We look for the biaxial strain in the (0001) plane that brings the in-plane stress of Rb3As (P6_3/mmc) to 0.5 GPa within 0.1 GPa, calculating with PBE in the unnamed code. The possible settings for a run are limited to -2, -1, +1 and +2 %, so the answer has to be found among these values.

A first calculation at -2 % returns -0.6 GPa.

The present result is too low, and more stretching needs more tensile stress. This points to -1 % as the next setting. There the value comes out at -0.3 GPa.

Assuming a straight-line dependence through the last two runs, the target would be met at about +1.7 %. At +2 %, the nearest available setting, the result is 0.5 GPa.

This value satisfies the tolerance, so the protocol stops at this point.